**Tuning the maximum zone-centre phonon frequency without LO shift of AlInAsP (R3m) by changing the biaxial strain in the (0001) plane**

In this example, the question is at which biaxial strain in the (0001) plane the maximum zone-centre phonon frequency without LO shift of AlInAsP (R3m) reaches 396.61 cm⁻¹, within 0.90 cm⁻¹. To answer it, we run calculations with PBEsol in GPAW. You cannot pick any value you like here. Runs are possible at -1.5, -1, -0.5 and 0 %, and at no other settings.

Starting at 0 %, the result is 379.64 cm⁻¹. At this point the search has one direction open: the first run used an end setting and its value was too low. So -1 % is next, and it gives 391.14 cm⁻¹. Next, we draw a straight line through the last two points. It meets the target near -1.48 %, so we run at -1.5 %, the closest setting, and get 396.74 cm⁻¹. That is within the tolerance of the target, so the search is finished.